This search looks for a band gap of 2.78 eV, within 0.20 eV, among 11 crystals that contain lithium. Each candidate is calculated in turn with HSEsol in VASP. The crystal structures were relaxed beforehand with PBEsol.

We list the candidates together with their known mean atomic masses.

```
candidate	structure	mean atomic mass (u)
BaLi2MgAsPO8	P3	29.2
Li2NbBiO6	R3	41.2
LiCl	rock salt	21.2
LiH	rock salt	4.0
LiAl5O8	Pmna	19.3
Li4BN2Cl	P4/mmm	12.8
LiCuO2	C2/m	25.6
LiNiPO4	Pnma	22.9
LiCuI2	Pmn2_1	81.1
Li4TaNbVBiO12	R3	37.7
LiCuS2	Pnnm	33.7
```

In earlier results for crystals that contain lithium, a higher mean atomic mass usually accompanies a smaller band gap. Candidates are chosen with this in mind.

The first candidate is Li4BN2Cl. Its band gap comes out as 3.44 eV. The result is too high. We therefore pick a crystal with a higher mean atomic mass: LiAl5O8, at 19.3 u. It gives 6.85 eV. The result for LiAl5O8 moved away from the target, against the rule of thumb. The mean atomic mass is therefore not the only factor. The search continues. Since the value is above the target, we try Li2NbBiO6, with a higher mean atomic mass of 41.2 u. This gives 2.86 eV. The target, 2.78 eV, is thus met by this crystal. In total the search took three runs.